A crystal with a set formation energy among crystals of space group Pmm2 that contain carbon

This search looks for a formation energy of 0.37 eV/atom, within 0.04 eV/atom, among 10 crystals of space group Pmm2 that contain carbon, calculating one candidate at a time with SCAN in VASP. The table lists the volume per atom for each candidate, taken from earlier calculations.

```
candidate    volume per atom (Å³)
Si2Ge3Pb2C                 22.928
Si2Ge3Sn2C                 21.306
TaNbCN                     11.159
Ta2SiC                     14.220
W2SiC                      12.921
Si2Ge3SnPbC                22.366
Si3Ge2SnC2                 16.597
TaNbC2                     11.444
GeSn2C                     21.509
NbMoCN                     10.703
```

For crystals of space group Pmm2 that contain carbon, earlier results show volume per atom and formation energy mostly rising together. A larger volume per atom therefore points to a higher formation energy.

Candidate one is TaNbC2, at −0.20 eV/atom.

Too low, so the search moves to a larger volume per atom and takes Si3Ge2SnC2 (16.597 Å³), which yields 0.30 eV/atom.

Below the target. Next is Si2Ge3Sn2C, whose volume per atom is larger at 21.306 Å³, giving 0.28 eV/atom.

The result for Si2Ge3Sn2C moved away from the target, against the rule of thumb, so the volume per atom is not all that counts. The search goes on. Since the result lies below the target, Si2Ge3SnPbC comes next, with a larger volume per atom of 22.366 Å³. Its value is 0.35 eV/atom.

This crystal fits the target, and no further candidates are needed.